## Matching a minimum direct gap within crystals that contain zirconium

Among 10 crystals that contain zirconium, one with a minimum direct gap of 2.51 eV (tolerance 0.05 eV) is wanted. Candidates are calculated singly with LDA+U in VASP 6.6.1. Before these calculations, all structures had been relaxed with PBEsol.

Known values of the mean atomic mass for the candidates:

| candidate | structure | mean atomic mass (u) |
|---|---|---|
| Ca2ZrTiO6 | P4/mmm | 32 |
| ZrTiPb2O6 | R3m | 65 |
| ZrTiSn2O6 | P4/mmm | 47 |
| ZrTiPb2O6 | P4mm | 65 |
| ZrTiPb2O6 | P4/mmm | 65 |
| ZrTiO4 | P-4m2 | 34 |
| ZrTiS4 | P-4m2 | 45 |
| ZrHf2Pb3O9 | Cm | 81 |
| Ba2ZrTiO6 | P4/mmm | 51 |
| ZrTi2Pb3O9 | Cm | 64 |

The choice of candidate follows a trend seen in earlier results for crystals that contain zirconium: a higher mean atomic mass mostly comes with a larger minimum direct gap.

First, ZrTiS4 is calculated, giving a minimum direct gap of 0.50 eV. Since the value is too low, we choose ZrHf2Pb3O9, whose mean atomic mass is higher at 81 u. The result is 2.95 eV. Too high. The next candidate, ZrTiPb2O6 (R3m), has a lower mean atomic mass of 65 u and gives 2.78 eV. Above the target, so the search turns to a lower mean atomic mass. ZrTi2Pb3O9, at 64 u, yields 2.84 eV. Contrary to the rule of thumb, ZrTi2Pb3O9 moved the result away from the target. The mean atomic mass alone does not decide. Since the value is too high, we choose Ba2ZrTiO6, whose mean atomic mass is lower at 51 u. The result is 2.54 eV. It is the crystal that was looked for, found after five runs.